Here we search among 10 indium-doped crystals for a substitution energy of 0.7 eV. A result within 0.1 eV counts as a match. We calculate the candidates one after another with MACE-MPA-0 in MACE 0.3.16. The following table gives one value per candidate: its distance to the site's neighbours, as found in earlier calculations.

| candidate | crystal structure | defect | mean distance to neighbours (Å) |
|---|---|---|---|
| ScTaPb2O6 | Amm2 | In-doped, cell of 40 atoms | 2.2823 |
| Si3N4 | Fd-3m | In-doped, cell of 28 atoms | 2.1147 |
| ScAgSn | P-62m | In-doped, cell of 27 atoms | 2.9076 |
| MgGa2O4 | Imma | In-doped, cell of 56 atoms | 2.0661 |
| Ge2SiN4 | spinel | In-doped, cell of 28 atoms | 2.1653 |
| CrWMo2N4 | P-3m1 | In-doped, cell of 32 atoms | 2.2400 |
| Al2HgS4 | spinel | In-doped, cell of 28 atoms | 2.4906 |
| Si7C | Pmm2 | In-doped, cell of 32 atoms | 2.6021 |
| Ta | bcc | In-doped, cell of 32 atoms | 2.9404 |
| Al4RuMo | Cmmm | In-doped, cell of 36 atoms | 2.9023 |

Earlier calculations on indium-doped crystals show a trend that guides our choice: crystals of this kind with a larger distance to the site's neighbours mostly have a lower substitution energy.

Our first choice is In-doped CrWMo2N4, and the calculation gives 2.9 eV. The result is above the target. Moving to a larger distance to the site's neighbours leads to In-doped Al2HgS4, whose distance to the site's neighbours is 2.4906 Å. The calculation gives −0.7 eV. Too low. So the next pick has a smaller distance to the site's neighbours. In-doped ScTaPb2O6, with 2.2823 Å, gives 1.0 eV. Here the search stops without a result. If we follow the rule that guided it and look at the values gathered so far, the distance to the site's neighbours we are after should be between 2.2823 Å and 2.4906 Å. No untried candidate sits inside those bounds. Of all the crystals we computed in three runs, In-doped ScTaPb2O6 came closest, with a value of 1.0 eV.